We sought, among 15 crystals that contain yttrium, a crystal with a band gap of 2.96 eV, within 0.10 eV. The band gap was calculated for one candidate at a time with PBEsol in CP2K. The following table lists, for each candidate, the formation energy established in earlier calculations.

| candidate | structure | formation energy (eV/atom) |
|---|---|---|
| YZrPt2 | Amm2 | -1.1280 |
| YIr | CsCl type | -0.7180 |
| Y3ScO6 | R3 | -3.6124 |
| YGaSb2 | C222_1 | -0.6280 |
| LaY3Al4O12 | Im-3m | -3.2894 |
| YVO4 | I4_1/a | -3.0669 |
| YTe | WC type | -1.3280 |
| Y5AlAs6 | P-6m2 | -1.0288 |
| Y2ScBiO6 | R3 | -2.9478 |
| YAuO2 | P6_3/mmc | -2.2616 |
| YNb | WC type | 0.4789 |
| Y3GeN3O2 | Fmm2 | -1.9706 |
| La2YScO6 | P4/mmm | -3.2029 |
| YAl2N3 | P-3m1 | -1.3546 |
| YSn2 | Cmce | -0.5032 |

For crystals that contain yttrium, earlier calculations indicate that the band gap is mostly smaller where the formation energy is higher. This relation informed the order in which candidates were examined. The first candidate is YAl2N3, for which the band gap comes out at 0.51 eV. As the result falls short of the target, we turned to LaY3Al4O12, whose formation energy is lower (-3.2894 eV/atom). The calculated value is 2.90 eV. This is the crystal sought, identified after two runs.